At which strain along [0001] under uniaxial stress does the mean nearest-neighbour distance of Ru (hcp) come to 2.6452 Å, within 0.0030 Å? Runs with PBEsol in VASP were made to find out. No runs were possible between or beyond the listed settings, which were -2, -1, 0, +1 and +2 %.

A first run at 0 % gave 2.6320 Å. So far the value had been too low. It is known that stretching a crystal usually moves its atoms apart. On that basis +1 % was chosen next, and it gave 2.6472 Å. This was within the tolerance, and the search ended after two runs. Interpolating between the runs gave about +0.87 % for exactly 2.6452 Å.